Matching a target density within a set of crystals of space group P3m1 that contain arsenic

We sought, among 9 crystals of space group P3m1 that contain arsenic, one with a density of 5.249 g/cm³, within 0.060 g/cm³. The density was calculated for one candidate at a time, using PET-OMAD-S in UPET. The mean atomic mass of each candidate is already known and listed below.

<table>
<tr><th>candidate</th><th>mean atomic mass (u)</th></tr>
<tr><td>GaIn2As2P</td><td>80</td></tr>
<tr><td>CaSn2BiAs</td><td>112</td></tr>
<tr><td>Zn2Hg2As2BrCl</td><td>100</td></tr>
<tr><td>AlGaIn4As6</td><td>84</td></tr>
<tr><td>HgSiAsN</td><td>79</td></tr>
<tr><td>AlIn2SbAs2</td><td>88</td></tr>
<tr><td>AlGaInAs3</td><td>73</td></tr>
<tr><td>B3As2N</td><td>33</td></tr>
<tr><td>Al2SbAs</td><td>63</td></tr>
</table>

Guided by earlier results for crystals of space group P3m1 that contain arsenic, candidates were chosen on the basis that a higher mean atomic mass mostly goes with a higher density among them.

We began with Al2SbAs, whose density comes out as 4.016 g/cm³. The result falls short of the target. Moving to a higher mean atomic mass, we calculated Zn2Hg2As2BrCl (100 u) and obtained 6.322 g/cm³. Assuming a linear relation between the last two points, the target corresponds to a mean atomic mass of roughly 83 u. Among the candidates left, AlGaIn4As6 is closest at 84 u, and it yields 5.265 g/cm³. Since its value matches the target of 5.249 g/cm³ within the tolerance, this crystal is the one that was looked for.